# Screening crystals that contain scandium for a prescribed Young's modulus

Calculations with PET-OMAD-S in UPET are used to search 13 crystals that contain scandium for one with a Young's modulus of 103 GPa, within 9 GPa. Only one candidate is calculated at a time.

Earlier calculations give the volume per atom of the candidates, which is tabulated below.

| candidate | structure | volume per atom (Å³) |
|---|---|---|
| Sc2Zn2P2C | P-6m2 | 16.55 |
| Sc3Ta3AlGaN2 | Amm2 | 15.23 |
| ScNiBi | half-Heusler | 19.52 |
| Sc3Al2InN6 | P1 | 10.50 |
| Sc6AlInN8 | P2 | 11.00 |
| ScAuGe | half-Heusler | 19.83 |
| YSc2AlN4 | Cmme | 11.42 |
| ScTaC2 | Imma | 11.37 |
| YSc2InN4 | Cmme | 12.32 |
| Sc2Al3In3N8 | Cmm2 | 13.15 |
| Sc3InN4 | I4/mmm | 11.51 |
| MgScZr6Si8 | C2 | 17.33 |
| ScInN2 | P-3m1 | 11.85 |

Among crystals that contain scandium, a larger volume per atom has mostly been found to go with a lower Young's modulus. The choice of candidates is guided accordingly. For Sc3Ta3AlGaN2, taken first, the Young's modulus comes out as 185 GPa. This is too high, so a crystal with a larger volume per atom is taken next: MgScZr6Si8, whose volume per atom is 17.33 Å³. It gives 192 GPa. For MgScZr6Si8, the value departs from the target instead of approaching it, which shows that the volume per atom is not the only factor. The search goes on. A value above the target calls for a crystal with a larger volume per atom. The choice falls on ScAuGe (19.83 Å³), which yields 104 GPa. This crystal is therefore the one sought, and the search is ended.